Matching a wanted formation energy within crystals that contain arsenic

Which of 11 crystals that contain arsenic has a formation energy of -0.6878 eV/atom, within 0.0300 eV/atom? The formation energy is computed one candidate at a time with PBEsol in GPAW 26.7.0. Candidates and their known mean atomic mass:

```
candidate     structure  mean atomic mass (u)
Cd4Ge4As7P          R3m                 80.97
GaInAsP             R3m                 72.61
SrCaNi4As4         C2/m                 66.22
Bi3AsS3             R3m                114.01
Lu2TaAsO8            Cm                 61.15
NaAsSe2             R3m                 63.96
AlGa5As6           P3m1                 68.76
Sb2As2Te4SeS       Imm2                101.48
Ga3SbAs2             Cc                 80.13
Cu4BiAs2PS4          Pm                 64.35
SrAg4BiAs           R3m                114.71
```

Earlier results for crystals that contain arsenic show that a higher mean atomic mass mostly goes with a higher formation energy, which guides the choice here.

First candidate Ga3SbAs2, result -0.2251 eV/atom.

Above the target. A lower mean atomic mass is tried with AlGa5As6 (68.76 u), which gives -0.3295 eV/atom.

Too high. A lower mean atomic mass should help, so Lu2TaAsO8 (61.15 u) comes next and yields -2.6708 eV/atom.

A linear estimate from the last two points gives a mean atomic mass of about 67.60 u. SrCaNi4As4 (66.22 u) is nearest and gives -0.6921 eV/atom.

This crystal fits, so the search stops.